## Matching a given density among crystals of space group I4/mmm

This section searches 10 crystals of space group I4/mmm for one whose density is 6.1 g/cm³, within 0.3 g/cm³. Each candidate is calculated separately with PBE in VASP 6.6.1. The candidates and their known mean atomic mass are listed below.

\begin{tabular}{lr}
\hline
candidate & mean atomic mass (u) \\
\hline
MgCd3Se4 & 85 \\
Mg3ZrN2 & 32 \\
ZnBr3 & 76 \\
NaHf2 & 127 \\
K3Sc & 41 \\
Al3Si2F & 26 \\
K2SiB2 & 26 \\
PtTe2 & 150 \\
CdTe4 & 125 \\
TaRu2 & 128 \\
\hline
\end{tabular}

Previous results for crystals of space group I4/mmm show mean atomic mass and density rising together in most cases, those with a higher mean atomic mass having a higher density. This was used to direct the search.

The first calculation, for TaRu2, yields a density of 13.5 g/cm³. The result lies above the target, so Mg3ZrN2, whose mean atomic mass is lower at 32 u, is calculated next. It yields 3.6 g/cm³. Since the result is too low, ZnBr3 is chosen next for its higher mean atomic mass of 76 u. Its calculated value is 4.1 g/cm³. This result is too low, so a crystal with a higher mean atomic mass is taken next: MgCd3Se4, with 85 u. It gives 6.1 g/cm³. Its value lies within the tolerance, and it is thus the crystal sought.